Task: among 10 films with (100) faces, find one with a minimum direct gap of 1.231 eV, within 0.100 eV. Each candidate is calculated in turn with PBEsol in GPAW 26.7.0.

The table below gives the mean nearest-neighbour distance for each candidate. The values come from earlier calculations.

```
candidate,crystal structure,film,mean nearest-neighbour distance (Å)
ZrO2(100),P4_2/nmc,7.2 Å,2.001
Al3As2P(100),I-4m2,4.0 Å,2.357
Zn2CdSeS2(100),I-4m2,5.9 Å,2.346
GaIn2As3(100),I-4m2,8.4 Å,2.542
HfTiO4(100),I-4m2,7.8 Å,1.904
NaZnP(100),P4/nmm,8.0 Å,2.560
MgGeO3(100),Pnma,5.1 Å,1.867
BaTe3(100),P-42_1m,7.9 Å,3.101
ZnPbPF(100),P4/nmm,7.9 Å,2.341
BPS4(100),I-4,10.6 Å,1.939
```

Earlier results for films with (100) faces help here. In these, the minimum direct gap is mostly smaller when the mean nearest-neighbour distance is larger. The first candidate is MgGeO3(100). Its minimum direct gap comes out as 2.271 eV. The value is too high. A larger mean nearest-neighbour distance should help, so we try ZnPbPF(100) (2.341 Å). It gives 1.244 eV. This is the crystal we were looking for.